## Matching a target formation energy within a set of crystals that contain magnesium

Objective: one of 12 crystals that contain magnesium with a formation energy of −2.68 eV/atom, to within 0.09 eV/atom. Method: PBE in the unnamed plane-wave code, one candidate per run.

From earlier calculations, the candidates have the following volumes per atom:

| candidate | structure | volume per atom (Å³) |
|---|---|---|
| MgZn6O7 | C2/m | 10.08 |
| Mg3TeS2 | P3m1 | 26.51 |
| Mg3Sn | P6_3/mmc | 22.82 |
| Mg4Cu4AsP3 | P-43m | 17.03 |
| CaMgHf2P4 | P4/mmm | 19.40 |
| MgO | rock salt | 9.62 |
| MgZnCd2O4 | Amm2 | 15.11 |
| MgHfSi2O7 | C2 | 11.78 |
| MgSiO3 | Pnma | 8.39 |
| MgZnSi2O6 | R3 | 9.20 |
| CaMg2HgS4 | R3m | 20.24 |
| CaMgGeSe3 | P-6 | 25.93 |

Earlier results for crystals that contain magnesium show that a larger volume per atom mostly accompanies a higher formation energy. This trend guides the choice of candidates. The first candidate, CaMg2HgS4, gives a formation energy of −1.20 eV/atom. This is above the target, so the next candidate has a smaller volume per atom: MgO, with a volume per atom of 9.62 Å³. It gives −2.68 eV/atom. This crystal meets the criterion. The search ends after two runs.